The search covers 8 crystals of space group I4/mmm, with a target effective hole mass of 0.17 mₑ and a tolerance of 0.03 mₑ. Calculations are made with r2SCAN+rVV10 in the unnamed plane-wave code, one candidate at a time.

From previous calculations, the band gap is available for each candidate. These values are given below.

| candidate | band gap (eV) |
|---|---|
| TaNbAl2Pb4O12 | 1.5 |
| Li5BrCl4 | 6.6 |
| Zr2Pb3O7 | 2.4 |
| Ba3Lu2O6 | 2.7 |
| Pb3TeS2 | 0.4 |
| ZnPb2F6 | 4.0 |
| Li2Nb2PbO7 | 2.0 |
| Y7ScIn4N12 | 0.6 |

Earlier results for crystals of space group I4/mmm show that those with a larger band gap mostly have a larger effective hole mass. This is used to guide the choice of candidates. First, Li2Nb2PbO7 is calculated. Its effective hole mass is 0.98 mₑ. Too high. A smaller band gap is chosen next, that of Pb3TeS2 (0.4 eV), which yields 0.15 mₑ. With two runs made in total, this crystal is identified as the one sought.